The question: which of 16 crystals that contain lanthanum has a volume per atom of 11.910 Å³, within 0.900 Å³? The volume per atom is calculated with PET-MAD-S 1.6 in UPET, one candidate at a time. The table gives the known mean atomic mass of each candidate:

\begin{tabular}{lrr}
\hline
candidate & structure & mean atomic mass (u) \\
\hline
LaSF & P4/nmm & 63 \\
LiLaSO & P4/nmm & 48 \\
LaRuC & P4/nmm & 84 \\
La2O3 & P-3m1 & 65 \\
La3Sc3In2C2 & P-4m2 & 81 \\
La4H3N3 & P2/m & 60 \\
La2InAgSb4 & P-4m2 & 123 \\
LaAlGaSb3 & P3m1 & 100 \\
LaB2C2 & P4/mbm & 37 \\
LaLuAl2O6 & R32 & 46 \\
La3Ge7 & Cmmm & 93 \\
La5AsN4 & C2/m & 83 \\
La2I3Br3 & P-6 & 112 \\
La2CuAgSb4 & P-4m2 & 117 \\
LaNiBN & P4/nmm & 56 \\
La2ScAlO6 & P4/mmm & 45 \\
\hline
\end{tabular}

Among crystals that contain lanthanum, a higher mean atomic mass mostly goes with a larger volume per atom. Earlier results show this. It guides which candidate to try next.

1. First candidate: LaNiBN, with a volume per atom of 12.884 Å³.
2. Above the target, so we move to a lower mean atomic mass. LiLaSO (48 u) yields 17.644 Å³.
3. This goes against the rule of thumb: LiLaSO lies further from the target. The mean atomic mass alone does not decide the outcome. We go on. We are above the target. We pick a crystal with a lower mean atomic mass. That is LaB2C2, with 37 u, and it gives 11.618 Å³.

This is the crystal we wanted. No further candidates are needed.